This search uses r2SCAN-L in VASP to find the share of Te replaced by S at which AlTe (rock salt) reaches a mean nearest-neighbour distance of 2.8532 Å within 0.0200 Å. The available settings are 0, 25, 50, 75 and 100 %. Any answer therefore has to be one of these values.

We begin at 50 % and obtain 2.7590 Å. We are below the target. To learn which way to go, we need a second run, and at 0 % it gives 2.9153 Å. Drawing a straight line through the last two results, we expect the target near 20 %. We take the closest setting we can, 25 %, and get 2.8495 Å. This meets the target within the tolerance, and the search stops here. All together, three runs were made.